Exercise: at which pressure does the lattice parameter a of NaAuBr2 (R-3m) reach 4.188 Å, within 0.002 Å? Calculations with r2SCAN in VASP answer this. Runs are possible only at 0, 0.5, 1 and 2 GPa.

Run 1, at 0 GPa, gives 4.236 Å. So far the result is too high, and pressure usually shortens the lattice parameters. This points to 0.5 GPa, which gives 4.225 Å.

By a straight line through the last two runs, the target lies at about 2.18 GPa. Running 2 GPa, the closest available, yields 4.189 Å. This matches 4.188 Å within the tolerance, which ends the search.

The complete sequence of runs is given in the table that follows.

| pressure (GPa) | a (Å) |
|---|---|
| 0 | 4.236 |
| 0.5 | 4.225 |
| 2 | 4.189 |